This search goes through 13 crystals that contain vanadium, calculating one longitudinal speed of sound at a time with LDA in VASP, until one comes within 0.20 km/s of 7.36 km/s. The table below collects the mean nearest-neighbour distance of the candidates, taken from earlier calculations.

```json
[
  {"candidate": "Ti2VB6 (R-3m)", "mean nearest-neighbour distance (Å)": 1.9166},
  {"candidate": "VFe (CsCl type)", "mean nearest-neighbour distance (Å)": 2.4326},
  {"candidate": "Ta2VN3 (R32)", "mean nearest-neighbour distance (Å)": 2.1441},
  {"candidate": "VRu (CsCl type)", "mean nearest-neighbour distance (Å)": 2.5557},
  {"candidate": "VO2 (fluorite)", "mean nearest-neighbour distance (Å)": 2.0159},
  {"candidate": "VC (rock salt)", "mean nearest-neighbour distance (Å)": 2.0465},
  {"candidate": "VZn3 (Cu3Au type)", "mean nearest-neighbour distance (Å)": 2.6315},
  {"candidate": "V4N3O (Pm-3m)", "mean nearest-neighbour distance (Å)": 2.0288},
  {"candidate": "NbV (CsCl type)", "mean nearest-neighbour distance (Å)": 2.6939},
  {"candidate": "BaVO3 (cubic perovskite)", "mean nearest-neighbour distance (Å)": 2.0929},
  {"candidate": "VMn (CsCl type)", "mean nearest-neighbour distance (Å)": 2.4352},
  {"candidate": "NaVSeS (P-6m2)", "mean nearest-neighbour distance (Å)": 2.4959},
  {"candidate": "VMo (CsCl type)", "mean nearest-neighbour distance (Å)": 2.6117}
]
```

Earlier results for crystals that contain vanadium show that those with a larger mean nearest-neighbour distance mostly have a lower longitudinal speed of sound. We use this to guide the choice of the next candidate. The search starts with NaVSeS, which gives 5.69 km/s. That is too low. Moving to a smaller mean nearest-neighbour distance, we take Ta2VN3, whose mean nearest-neighbour distance is 2.1441 Å. Its result is 7.46 km/s. The search ends with Ta2VN3, whose value of 7.46 km/s meets the target.